Finding the strain along [1-100] under uniaxial stress that gives WO3 (P6/mmm) a chosen minimum direct gap

The task is to find the strain along [1-100] under uniaxial stress at which the minimum direct gap of WO3 (P6/mmm) reaches 1.162 eV, within 0.010 eV. We answer this with PBEsol calculations in GPAW. Only the settings 0, +1, +2 and +3 % can be used for runs.

The first run, at +1 %, gives 1.258 eV. The result lies above the target. A second run at +3 % is needed to find the direction, and it gives 1.129 eV.

The runs at +1 % and +3 % fall on either side of the target. At +2 %, which lies between them, the result is 1.196 eV. Since +2 % and +3 % are neighbours and their results enclose 1.162 eV without either being within the tolerance, no available setting satisfies the criterion. The closest result, 1.129 eV, comes from +3 %. A straight line drawn between the two results meets the target at about +2.5 %.